### Screening of crystals that contain hafnium with respect to formation energy

Among 8 crystals that contain hafnium, the one with a formation energy of -2.7943 eV/atom, within 0.0700 eV/atom, was sought. The formation energy was calculated for one candidate at a time at the PBE level with Quantum ESPRESSO.

The table below summarizes the mean atomic mass of the candidates, which was known prior to the search.

\begin{tabular}{lr}
\hline
candidate & mean atomic mass (u) \\
\hline
ZrHfNb2N4 (Pmc2\_1) & 64 \\
HfTiSi2O8 (Immm) & 34 \\
Hf2Ag (Cmcm) & 155 \\
Hf4Mo3C3N4 (I4mm) & 78 \\
HfNb4N5 (I4/mmm) & 62 \\
Li2HfMoO6 (C2) & 38 \\
HfCd2GeO6 (R3) & 57 \\
Zr4HfS10 (R-3m) & 58 \\
\hline
\end{tabular}

The choice of the next candidate was based on earlier results for crystals that contain hafnium, according to which a higher mean atomic mass is mostly accompanied by a higher formation energy.

A value of -1.3943 eV/atom was obtained for the first candidate, ZrHfNb2N4.

The result lay above the target. Accordingly, a candidate with a lower mean atomic mass was selected, namely HfTiSi2O8 (34 u), which gave -2.8192 eV/atom.

With this value, the crystal sought was found, and no further candidates were examined.